**Finding the biaxial strain in the (0001) plane that gives Na3LiS4 (P3m1) a target minimum direct gap**

We look for the biaxial strain in the (0001) plane that brings the minimum direct gap of Na3LiS4 (P3m1) to 3.375 eV, allowing a deviation of 0.010 eV. Each run uses r2SCAN0 in VASP. Before these calculations, the structures had been relaxed with PBEsol. The available settings are -2, -1, 0, +1 and +2 %, and no other values can be run.

The first run, at 0 %, gives 3.315 eV.

The value lies below the target, but from one run we cannot tell which way to move. A run at +1 % gives 3.369 eV. The search is therefore complete after two runs, with the result within the tolerance.